# Which of the crystals that contain lithium reaches a wanted formation energy

Here I try to find, out of 10 crystals that contain lithium, one whose formation energy is -1.492 eV/atom within 0.080 eV/atom. Each candidate is calculated separately with PBEsol in ABINIT 10.8.3.

The volume per atom of each candidate is known from earlier calculations and is listed below.

| candidate | volume per atom (Å³) |
|---|---|
| Na3LiO2 (Pn-3m) | 12.79 |
| LiMgPdSn (F-43m) | 16.63 |
| Li3BiO4 (Pmn2_1) | 11.91 |
| LiTlGe (half-Heusler) | 22.17 |
| LiSbS2 (P4/mmm) | 19.49 |
| LiAu (R-3m) | 15.35 |
| LiVCu2S4 (P-42m) | 20.78 |
| LiBO2 (P2_1/c) | 9.28 |
| Li2TiSiO5 (P4/nmm) | 10.04 |
| Li2NbVO6 (R3) | 9.92 |

My choice was guided by earlier results for crystals that contain lithium. In these, a larger volume per atom mostly comes with a higher formation energy. I start with LiBO2, whose formation energy comes out at -2.425 eV/atom. To bring the value up, I pick Na3LiO2, with a larger volume per atom (12.79 Å³), and get -1.287 eV/atom. From a straight line through the last two points, the target should lie at a volume per atom of about 12.16 Å³. Among the remaining crystals, Li3BiO4 at 11.91 Å³ is closest. It gives -1.528 eV/atom. This crystal meets the target of -1.492 eV/atom, which ends the search.